### Screening crystals that contain germanium for a specified maximum zone-centre phonon frequency without LO shift

The question in this section is which of 12 crystals that contain germanium has a maximum zone-centre phonon frequency without LO shift of 236.7 cm⁻¹, to within 30.0 cm⁻¹. The maximum zone-centre phonon frequency without LO shift was calculated one candidate at a time with LDA in SIESTA 5.4.2. Earlier calculations give the volume per atom for every candidate, as shown in the following table.

```
candidate    structure  volume per atom (Å³)
Ge2SeS          P4/mmm                  20.5
Ge2Bi2Se5        P-3m1                  25.1
GeSn3Pb4            P2                  35.8
BaGe              Cmcm                  30.8
Ge4C              Imma                  18.4
TiMnIrGe         F-43m                  12.9
SiGe              P3m1                  21.2
GeSb2Se4         I-4m2                  25.7
MgGeN2            P3m1                  11.9
GeSn              C2/m                  22.6
GePbC2           P-6m2                  17.4
SiGe       zinc blende                  21.1
```

In earlier results for crystals that contain germanium, the volume per atom and the maximum zone-centre phonon frequency without LO shift mostly move in opposite directions, with a larger volume per atom going with a lower maximum zone-centre phonon frequency without LO shift, and this guided the choice.

The search started with GeSn3Pb4, giving a maximum zone-centre phonon frequency without LO shift of 194.1 cm⁻¹.

Since the result is too low, I moved to BaGe, whose volume per atom is smaller at 30.8 Å³, and this gives 195.0 cm⁻¹.

The result falls short of the target, so GeSb2Se4 was chosen for its smaller volume per atom (25.7 Å³). It gives 145.0 cm⁻¹.

Contrary to the rule of thumb, GeSb2Se4 is further from the target, so other factors besides the volume per atom must play a part. The search continues. Since the result is too low, I moved to GeSn, whose volume per atom is smaller at 22.6 Å³, and this gives 167.8 cm⁻¹.

The last two results give a linear estimate of about 13.2 Å³ for the volume per atom. Among those left, TiMnIrGe comes nearest at 12.9 Å³, and its result is 251.3 cm⁻¹.

As this falls within the tolerance, this crystal is the one sought, and no further crystals were examined.